Out of 15 crystals that contain lithium, which one has a band gap of 2.282 eV (within 0.300 eV)? To find out, we calculated the band gap for the candidates one after the other, using LDA in Elk. All crystal structures come from an earlier relaxation with PBEsol. The known mean atomic mass values of the candidates are these:

```
candidate             mean atomic mass (u)
Li2GaPd (F-43m)                      47.51
LiAg (CsCl type)                     57.41
LiAgS (half-Heusler)                 48.96
Na2LiCuSe2 (P-6m2)                   45.73
Li2InAg (F-43m)                      59.14
Li2ZrF6 (P-31m)                      24.34
LiInO (P4/mmm)                       45.92
LiMgP (half-Heusler)                 20.74
LiScS2 (P-6m2)                       29.00
Li3P (P6_3/mmc)                      12.95
CaLiGaAs2 (P3m1)                     53.32
LiAlO2 (R-3m)                        16.48
Li2SnN2 (P-3m1)                      32.12
LiCdP (half-Heusler)                 50.11
Li2S (antifluorite)                  15.31
```

Previous results for crystals that contain lithium suggest that the mean atomic mass and the band gap tend to move in opposite directions: a higher mean atomic mass mostly means a smaller band gap. We let this guide our choice.

First we calculated LiAlO2: 6.403 eV.

The value is above the target, so we picked Na2LiCuSe2, which has a higher mean atomic mass (45.73 u). Its result is 0.206 eV.

A straight line through the last two results puts the target at a mean atomic mass of about 35.93 u. Of the candidates left, Li2SnN2 comes nearest (32.12 u), and it gives 2.081 eV.

This matches 2.282 eV within the tolerance, so the search is over.